Using PBEsol+D3 in GPAW, we calculate the band gap of 9 crystals that contain tin one at a time until one reaches 0.8 eV, within 0.2 eV. HSE06 supplies the relaxed structures on which these calculations rest. We already know the mean atomic mass of every candidate, as the table shows.

| candidate | structure | mean atomic mass (u) |
|---|---|---|
| Li6Si2SnF18 | P3 | 20.7 |
| ZnBeGeSnP4 | I-4 | 48.7 |
| Si3Sn3N8 | Pm | 39.5 |
| Sn3N4 | P6_3/m | 58.9 |
| ZnBeGeSnP4 | Aem2 | 48.7 |
| ZnSnAs2 | I-42d | 83.5 |
| Li6SiSn2F18 | P3 | 24.0 |
| SnS2 | Fd-3m | 60.9 |
| ZnBeGeSnP4 | Ama2 | 48.7 |

Among crystals that contain tin, a higher mean atomic mass mostly goes with a smaller band gap, according to earlier results. This guides our next pick.

The first candidate is Si3Sn3N8. It gives 1.6 eV. The value is too high. Next comes ZnBeGeSnP4 (I-4), whose mean atomic mass of 48.7 u is higher, and it gives 0.9 eV. So this is the crystal we want. The search takes two runs in total.